## Setting pressure so that AlB3N4 (C2/m) has the wanted minimum direct gap

This search concerns AlB3N4 (C2/m): which pressure gives a minimum direct gap of 2.64 eV, within 0.03 eV? Each run is an r2SCAN+D3(BJ) calculation in VASP 6.6.1. We can only run the calculations at 0, 2, 4 and 6 GPa.

We start at 0 GPa and get 3.48 eV. The value from the first run, made at the extreme setting, is too high. With only one direction left, we take 4 GPa next. The result is 2.70 eV. Right direction, but still short. Going on to 6 GPa gives 2.62 eV. The value lies within the tolerance of the target, so no further runs are needed. Interpolated between the results, the setting for exactly 2.64 eV is about 5.50 GPa.